I searched for the strain along [11-20] under uniaxial stress at which the minimum direct gap of ScInN2 (R3m) is 1.256 eV, give or take 0.007 eV, using PBEsol in GPAW. The setup allows runs at 0, +0.75, +1.5 and +2.25 %, but not at any other setting.

Starting at 0 %, the calculation gave 1.343 eV.

After the first result came back too high at an end of the range, the search could only go one way. +1.5 % was next in line and returned 1.276 eV.

A straight line through the last two runs reaches the target at about +1.95 %. The nearest setting available is +2.25 %, which gave 1.243 eV.

Neither of the adjacent settings +1.5 % and +2.25 % gets within the tolerance, although 1.256 eV lies between what they give. The best of them is +2.25 %, with 1.243 eV. By linear interpolation the target would be reached at about +1.95 %, which is not one of the available settings.